At which biaxial strain in the (001) plane the volume per atom of Al2Ir (P4/mmm) reaches 17.458 Å³, within 0.060 Å³, is determined below by a series of PBE calculations in GPAW 26.7.0. The available runs are restricted to the settings 0, +1, +2 and +3 %.

The search starts at 0 %, where the result is 17.283 Å³. It is known that stretching a crystal usually gives it more volume. With the present value too low, the appropriate next setting is +2 %, and it gives 17.846 Å³.

A straight line through the last two runs reaches the target at about +0.6 %. The nearest available setting is +1 %, which gives 17.560 Å³. No setting meets the tolerance. The target of 17.458 Å³ lies between the results for the neighbouring settings 0 % and +1 %, but neither is close enough. The nearer of the two is +1 %, with 17.560 Å³. Linear interpolation between the two results reaches the target at about +0.6 %.